Which of 9 crystals of three elements has a formation energy of −2.9539 eV/atom, within 0.1000 eV/atom? We calculate the formation energy one candidate at a time with SevenNet-0 in SevenNet. Known values of mean atomic mass for the candidates are as follows.

| candidate | structure | mean atomic mass (u) |
|---|---|---|
| AgAu2Sn3 | R-3c | 143.0 |
| Ta2NbN3 | P-62m | 82.8 |
| GaInO3 | Cm | 46.5 |
| Gd2AuSb4 | P-4m2 | 142.6 |
| BaSrO4 | Pmmn | 48.2 |
| TiSi2O6 | C222 | 22.2 |
| AlInS3 | R-3 | 47.6 |
| TiSi3O8 | P3m1 | 21.7 |
| Ag2IBr | P4/mmm | 105.6 |

Among crystals of three elements, previous calculations indicate that those with a higher mean atomic mass tend to have a higher formation energy. The search uses this trend. The search begins with Ta2NbN3. Its calculated formation energy is −0.9675 eV/atom. The value is too high. Next comes TiSi3O8, with a lower mean atomic mass of 21.7 u, giving −2.8759 eV/atom. The search concludes with this crystal, which matches the target.